The strain along [0001] under uniaxial stress is sought at which the volume per atom of Ti5Ga4 (P6_3/mcm) comes to 16.17 Å³, to within 0.02 Å³. Runs use r2SCAN with VASP. The entries for this crystal cover 0, +1, +2 and +3 % and no other settings.

A first calculation at +1 % yields 16.01 Å³.
The last result is too low. As stretching a crystal usually gives it more volume, the next candidate is +2 %, whose run gives 16.11 Å³.
The last two results, joined by a straight line, point to about +2.6 %. At +3 %, the nearest setting, the result is 16.21 Å³.
The search ends without a setting that satisfies the tolerance. The results for the neighbours +2 % and +3 % lie on either side of 16.17 Å³. The better of the two is +3 %, at 16.21 Å³. Linear interpolation between them suggests a setting of about +2.6 %.